My aim in this section is to find the biaxial strain in the (0001) plane at which W2SeS3 (P3m1) attains a mean nearest-neighbour distance of 2.4224 Å, to within 0.0020 Å. The calculations were done with PBE+D3(BJ), using GPAW. Calculations are available only at the following settings: -2.4, -1.2, 0, +1.2 and +2.4 %.

The first run, at +2.4 %, gives 2.4454 Å. It is known that stretching a crystal usually moves its atoms apart. With the current value too high, this points me towards 0 %, where the result is 2.4297 Å. A straight line through the last two runs reaches the target at about -1.1 %. The nearest available setting is -1.2 %, and there I obtain 2.4221 Å. That is close enough to 2.4224 Å, and the search is complete.